Finding the share of Co replaced by Rh at which Al2CoRu (P4/mmm) reaches a target density

The question addressed here is which share of Co replaced by Rh brings the density of Al2CoRu (P4/mmm) to 7.49 g/cm³, to within 0.05 g/cm³, and it is answered by a series of r2SCAN calculations with the unnamed plane-wave code. Only the settings 0, 33.3, 66.7 and 100 % are admissible in the runs, which means that the search proceeds over these values alone.

We begin at 100 %, where the calculation yields 8.10 g/cm³. The extreme setting used in the first run produced a value that was too high, which leaves only one side of the range open. The run with 66.7 % follows and gives 7.80 g/cm³.

Drawing a straight line through the two most recent results, we estimate that the target is reached near 32 %. We therefore run at 33.3 %, the closest available setting, and obtain 7.49 g/cm³. With this value inside the tolerance, the search is complete after three runs.